## Tuning the minimum direct gap of PbTiO3 (P4mm) by strain along [001] under uniaxial stress

This section finds the strain along [001] under uniaxial stress at which the minimum direct gap of PbTiO3 (P4mm) comes to 2.413 eV, within 0.010 eV, using calculations with PBE+U in SIESTA. Calculations are available only at -1.5, -0.75, 0, +0.75 and +1.5 %.

The search begins at 0 %, which gives 2.312 eV. This is below the target. One run does not show which way to go, so a second run is made at +1.5 %. It gives 2.453 eV. A straight line through the last two runs reaches the target at about +1.07 %. The nearest available setting is +0.75 %, which gives 2.384 eV. The search ends without a match. Between +0.75 % and +1.5 %, two adjacent settings, the result crosses the target of 2.413 eV, although neither comes within the tolerance. Of the two, +0.75 % comes closest with 2.384 eV. Interpolating linearly gives a setting of about +1.07 %.

The following table gives every run mentioned above, listed in the order they were made.

| strain (%) | minimum direct gap (eV) |
|---|---|
| 0 | 2.312 |
| 1.5 | 2.453 |
| 0.75 | 2.384 |